The question is which of 12 crystals that contain lanthanum reaches a maximum zone-centre phonon frequency without LO shift of 90 cm⁻¹ within 20 cm⁻¹. Each candidate gets its own MACE-MPA-0 calculation in MACE 0.3.16.

Earlier calculations give the following bulk modulus for the candidates:

| candidate | structure | bulk modulus (GPa) |
|---|---|---|
| LaNbPb2O6 | C2/m | 97.08 |
| NaLiLa2Hf4O12 | P1 | 145.24 |
| LaZnPt2 | P6_3/mmc | 124.85 |
| LaIn2BiO6 | P-3m1 | 126.35 |
| LaNbAlPbO6 | F-43m | 190.73 |
| La2Al6AuPt | Cm | 87.01 |
| La2Cu2Ag | P4/mbm | 54.19 |
| LaSeO | Cmce | 86.94 |
| LaAuO2 | Pnnm | 72.22 |
| LaTaCoAu | Amm2 | 85.72 |
| LaBi3 | Cu3Au type | 52.58 |
| Ba2LaCu2BiO7 | Pmm2 | 94.47 |

Among crystals that contain lanthanum, a higher bulk modulus has mostly gone with a higher maximum zone-centre phonon frequency without LO shift in earlier results, so I let that guide which candidate to try.

1. Starting with LaNbAlPbO6, I obtain a maximum zone-centre phonon frequency without LO shift of 733 cm⁻¹.
2. To bring the value down I go to a lower bulk modulus: LaTaCoAu at 85.72 GPa gives 173 cm⁻¹.
3. Going by a straight line through the last two results, the target lies near a bulk modulus of 70.16 GPa. The closest remaining candidate is LaAuO2, at 72.22 GPa, which gives 535 cm⁻¹.
4. The result for LaAuO2 moved away from the target, against the rule of thumb, so the bulk modulus is not all that counts. I continue the search. To bring the value down I go to a lower bulk modulus: LaBi3 at 52.58 GPa gives 86 cm⁻¹.

That matches the target of 90 cm⁻¹, so the search ends here after four runs.